This search looks for the biaxial strain in the (001) plane at which the band gap of Al4Bi2O9 (Pbam) comes to 2.780 eV, to within 0.008 eV. PBEsol calculations, run in VASP 6.6.1. The grid of settings is fixed at -1, 0, +1 and +2 %, so every run has to use one of these.

At 0 % the result is 2.679 eV.

Below target. One run does not show which way to go, so +1 % is tried next: 2.732 eV.

Straight-line estimate: +1.9 %. Next run at +2 %, the nearest available, returns 2.781 eV.

Close enough to the target of 2.780 eV. Search finished.